Which of 13 crystals of space group P2_1/c that contain oxygen comes to a Young's modulus of 256.2 GPa, within 8.0 GPa, was determined through successive PBE calculations in the unnamed code, one candidate per run. The candidates and their volume per atom, as known from earlier calculations, are set out below.

```
candidate  volume per atom (Å³)
HfSe2O6                   16.90
Y2Si2O7                   13.20
HfO2                      11.83
IrWO4                     11.30
RbPH2O4                   14.18
TiO2                       9.97
LaScAl2O6                 12.32
VO2                        9.34
GeSnO4                    11.11
YScAl2O6                  11.54
ZrO2                      12.02
HfGeO4                    11.25
ScAl2GaO6                 10.13
```

For crystals of space group P2_1/c that contain oxygen, earlier calculations indicate that the Young's modulus is mostly lower where the volume per atom is larger. The search made use of this. The initial candidate, LaScAl2O6, has a calculated Young's modulus of 117.0 GPa. As the value is below the target, VO2 is chosen next for its smaller volume per atom of 9.34 Å³, and it gives 254.1 GPa. Its result meets the target of 256.2 GPa within the tolerance, which identifies it as the crystal sought.